The pressure at which Ta2HgMo (Heusler) reaches a given minimum optical phonon frequency

Using PBEsol in the unnamed plane-wave code, we look for the pressure that gives Ta2HgMo (Heusler) a minimum optical phonon frequency of 132.6 cm⁻¹, within 0.8 cm⁻¹. Calculations are available only at the following settings: 0, 4, 8 and 12 GPa.

We begin at 0 GPa and obtain 116.8 cm⁻¹. The first run used a setting at one end of the available range, and its value came out too low. Only the settings on one side of it therefore remain, and the next is 4 GPa, which gives 122.2 cm⁻¹. Drawing a straight line through the last two results, we expect the target at about 11.7 GPa. The closest setting we can use is 12 GPa. It gives 132.1 cm⁻¹. That is within the tolerance, and the search stops here.

The following table summarizes the runs just described, listed in the order in which they were made.

\begin{tabular}{lr}
\hline
pressure (GPa) & min. optical phonon at Γ (cm⁻¹) \\
\hline
0 & 116.8 \\
4 & 122.2 \\
12 & 132.1 \\
\hline
\end{tabular}